**Searching among films with (100) faces for a given ionisation energy**

The task is to find, among 10 films with (100) faces, one whose ionisation energy is 6.25 eV within 0.09 eV. Candidates are calculated one by one with PBE, using ABINIT. The table that follows lists the band gap of each candidate, taken from earlier calculations.

| candidate | crystal structure | film | band gap (eV) |
|---|---|---|---|
| Li4AgCl5(100) | I4/mmm | 5.6 Å | 1.38 |
| KAlBrF3(100) | – | 7 Å, Br at the surface | 4.44 |
| In3SbP2(100) | Imm2 | 8.7 Å | 1.05 |
| CsClO3(100) | Pmn2_1 | 16.4 Å | 5.20 |
| Pb5Te2Se3(100) | C2/m | 12.9 Å | 0.65 |
| Si3Sn(100) | Fmm2 | 8.1 Å, H-capped | 1.19 |
| AlB2N3(100) | I-4m2 | 8.2 Å | 1.53 |
| RbAlO2(100) | Pna2_1 | 8.5 Å | 2.29 |
| Al3GaO6(100) | – | 12 Å, Ga at the surface | 3.54 |
| Al2O3(100) | – | 12 Å, Al at the surface | 4.26 |

In the search that follows, one guide is the trend seen earlier for films with (100) faces: where the band gap is larger, the ionisation energy is mostly higher as well.

We begin with RbAlO2(100), which gives 3.10 eV. With the last value too low, CsClO3(100) is taken next, as its band gap (5.20 eV) is larger. The calculation yields 6.26 eV. The crystal sought is therefore this one, found within the tolerance of the target after two runs.